## Screening crystals of three elements by band gap

Goal: among 16 crystals of three elements, find one whose band gap is 3.65 eV within 0.20 eV. Method: HSE06+D3(BJ) calculations in the unnamed code, one candidate after another. All structures had first been relaxed with PBEsol. The properties were then calculated with another method. Below, the candidates are listed together with their mean atomic mass, which is known beforehand.

\begin{tabular}{lr}
\hline
candidate & mean atomic mass (u) \\
\hline
Mg2SiO4 (P-3m1) & 20 \\
ZnBeS2 (R3m) & 35 \\
HfSnO4 (P-42\_1m) & 60 \\
ZnSiO3 (Cm) & 28 \\
V2ZnO6 (C2) & 29 \\
Sc4InN5 (C2/m) & 36 \\
Sc3GaN4 (R-3m) & 33 \\
HfSnO4 (P-4m2) & 60 \\
Na3AgO2 (R-3m) & 35 \\
AlIn2N3 (Cmc2\_1) & 50 \\
Al5InN6 (P31m) & 28 \\
Lu3InN4 (C2/m) & 87 \\
Ga3In2As5 (C2) & 81 \\
MoTeS (F-43m) & 85 \\
MgZnO2 (P3m1) & 30 \\
LiNbO3 (R3c) & 30 \\
\hline
\end{tabular}

The choice is guided by earlier results for crystals of three elements. In these, the crystals with a higher mean atomic mass mostly have a smaller band gap.

Candidate 1 is Sc3GaN4, with a calculated band gap of 1.55 eV. To raise the result, we choose a lower mean atomic mass. The candidate Mg2SiO4 (20 u) gives 6.59 eV. The value exceeds the target, so a crystal with a higher mean atomic mass comes next. For MgZnO2, with 30 u, the result is 3.53 eV. This result is within the tolerance, so this is the crystal being sought.